To identify which of 12 crystals that contain tin had a transverse speed of sound of 1.46 km/s within 0.07 km/s, the candidates were calculated individually with MACE-MPA-0 in MACE. Earlier calculations had already provided the mean nearest-neighbour distance for each candidate, as shown below.

| candidate | mean nearest-neighbour distance (Å) |
|---|---|
| CoPtSn4 (P4/mmm) | 2.73 |
| Mn3Fe3GeSn (P-6m2) | 2.54 |
| GeSn (zinc blende) | 2.64 |
| CdCu2SnO4 (P-3m1) | 1.93 |
| Na4TiSnO6 (C2) | 2.13 |
| GaSnBO4 (Pnma) | 1.66 |
| BeCdSn2As4 (I-42m) | 2.42 |
| MnCoSn2 (P2/m) | 2.63 |
| Ge9Sn (R3m) | 2.49 |
| AgAuPdSn (Pmn2_1) | 2.90 |
| HfGe2SnO6 (P4/m) | 2.14 |
| CoNi2Cu3Sn2 (Pm) | 2.60 |

In earlier results for crystals that contain tin, crystals whose mean nearest-neighbour distance was larger mostly had a lower transverse speed of sound. Candidates were chosen with this in mind.

The first candidate was GeSn, whose transverse speed of sound came out as 1.85 km/s. To lower the result, a candidate with a larger mean nearest-neighbour distance was selected, namely AgAuPdSn (2.90 Å). It gave 1.21 km/s. A straight line through the last two results put the target at a mean nearest-neighbour distance of about 2.80 Å. Of the candidates left, CoPtSn4 came nearest, at 2.73 Å, and it gave 1.80 km/s. The search, which comprised three runs in total, did not produce the wanted crystal. Its guiding rule and the results obtained up to that point required a mean nearest-neighbour distance from 2.73 Å to 2.90 Å, and no remaining candidate met this condition. The nearest result, 1.21 km/s, belonged to AgAuPdSn.